For ZrHf3O8 (P-42m), we look for the share of Hf replaced by Ti that brings the band gap to 3.453 eV, within 0.100 eV. Each setting is calculated with r2SCAN, using GPAW 26.7.0. The calculations are limited to 0, 33.3, 66.7 and 100 %, and no other settings are possible.

The first run, at 100 %, gives 2.853 eV. Next run: 66.7 %, which gives 3.403 eV. It was chosen because the first run used a setting at one end of the range and gave too low a value, so all remaining candidates lie on one side. The result falls within the tolerance. No further runs are needed.